### Search over biaxial strain in the (0001) plane for a chosen density of Mo4SeS7 (P3m1)

At which biaxial strain in the (0001) plane does the density of Mo4SeS7 (P3m1) come to 5.470 g/cm³, within 0.030 g/cm³? This was determined from PBE+D3(BJ) calculations in VASP. Apart from -4.5, -3, -1.5 and 0 %, no settings are accessible to the runs.

Starting at 0 %, the result is 5.418 g/cm³. The value so far is too low. Since stretching a crystal usually lowers its density, the next run uses -3 %, which gives 5.696 g/cm³. The results at -3 % and 0 % bracket the target. A run at -1.5 %, between the two, yields 5.554 g/cm³. Between the adjacent settings -1.5 % and 0 %, the result passes through the target of 5.470 g/cm³, but both values miss it by more than the tolerance. The best available setting is therefore 0 %, with 5.418 g/cm³. A linear estimate puts the crossing at about -0.6 %.